We want the minimum direct gap of GaN (wurtzite) to come to 1.84 eV, give or take 0.04 eV, and we look for the biaxial strain in the (11-20) plane that does this. Each run is a PBE calculation in Quantum ESPRESSO. Our choice is restricted to -3, -1.5, 0, +1.5 and +3 %, because these are the only settings at which a run can be done.

Our first calculation is at 0 %. It gives 1.74 eV. Too low. With only one point we do not yet know which way to move, so we run at -3 % and get 1.93 eV.

A straight line through the last two runs reaches the target at about -1.6 %. The nearest setting available is -1.5 %, and it gives 1.84 eV. This matches the target of 1.84 eV within the tolerance, so the search stops after three runs.